The aim is to find, among 11 crystals of three elements, a crystal whose maximum atomic spin moment is 3.86 μB within 0.10 μB. Each candidate is calculated in turn with PBE+U in VASP.

For each candidate, the volume per atom has been calculated before. These values are summarised in the table that follows.

```
candidate,volume per atom (Å³)
Mn3PtO7 (P2_1/m),11.3
LiMn2F7 (C2/c),12.2
Gd12Ni6Pb (Im-3),25.4
EuCoGe (Pnma),19.0
FeAl2O4 (I4_1/amd),10.0
EuCrC3 (Pmma),15.1
EuTiCo11 (Imm2),12.7
Eu10Hg3Ru (P6_3/mmc),35.3
Eu2MgHg2 (P4/mbm),31.1
Eu3Ni7B2 (P-6m2),14.7
GdPt2Ge (Pnma),18.9
```

Earlier results are available for crystals of three elements. They show that the maximum atomic spin moment mostly rises with the volume per atom, so a larger volume per atom points to a larger maximum atomic spin moment. This guides the selection. Candidate 1 is FeAl2O4. Its maximum atomic spin moment is 3.71 μB. The value lies below the target. The next choice is Mn3PtO7, with a larger volume per atom of 11.3 Å³. It gives 3.75 μB. Since the value is too low, LiMn2F7 is taken next for its larger volume per atom of 12.2 Å³. The result is 3.87 μB. The crystal therefore meets the target. No further candidates were examined.